**Setting the longitudinal speed of sound of Al4GaSb5 (Imm2) by varying the share of Al replaced by In**

For Al4GaSb5 (Imm2), we look for the share of Al replaced by In that brings the longitudinal speed of sound to 3.86 km/s, within 0.03 km/s. The runs are done with PET-OMAD-S in UPET 0.3.1. Runs can only be done at 25, 50, 75 and 100 %. Nothing in between is available.

A first run at 25 % gives a value of 4.15 km/s.
With the first run at an extreme setting giving too high a value, there was only one way to go, and 75 % was run next, giving 3.74 km/s.
A straight line through the last two runs reaches the target at about 60 %. The nearest available setting is 50 %, which gives 3.85 km/s.
This lies within the tolerance, and the search ends.